### Tuning the minimum direct gap of PbZrO3 (P4mm) through the biaxial strain in the (100) plane

The aim of this part is to find the biaxial strain in the (100) plane at which the minimum direct gap of PbZrO3 (P4mm) reaches 2.71 eV, to within 0.01 eV, using PBE calculations in GPAW. Only the settings -1.5, -0.75, 0, +0.75 and +1.5 % were available for the runs.

The first run, at 0 %, gives 2.66 eV. The result is below the target, but with only one run it is not clear in which direction to change the setting, so I ran a second calculation at +1.5 %, giving 2.71 eV. This value is sufficiently close to the target, and so no further runs were needed.